The volume per atom of Co8Si3Ge5 (R3) depends on the pressure. The setting at which it reaches 11.02 Å³, within 0.03 Å³, is located here by calculations with PET-MAD-S 1.6 in UPET. The available settings are restricted to 0, 3, 6 and 9 GPa, and no intermediate values can be computed.

A first calculation at 0 GPa yields 11.36 Å³.

The value obtained so far is too high. Since pressure lowers the volume per atom, the next run is made at 6 GPa, which gives 11.01 Å³. This value lies within the tolerance, so no further runs are needed.